### Search over biaxial strain in the (001) plane for a target band gap of Zr3HfO8 (P-4m2)

For Zr3HfO8 (P-4m2), the biaxial strain in the (001) plane was sought at which the band gap equalled 4.34 eV to within 0.02 eV. The band gap was calculated with r2SCAN using VASP 6.6.1. These calculations were performed on structures relaxed in advance with PBE. No settings other than -1.5, -0.75, 0, +0.75 and +1.5 % could be used for the runs.

A first calculation was carried out at 0 % and gave 4.64 eV. The result exceeded the target. With only one run, the direction of change was not yet known, so a further run was made at -1.5 %, which gave 4.76 eV. The last step had gone in the wrong direction, so the next run was made on the other side, at +0.75 %. It gave 4.49 eV. A straight line through the last two results reached the target at about +2.00 %. The nearest available setting was +1.5 %, which gave 4.34 eV. As this was within the tolerance, the search stopped at that point.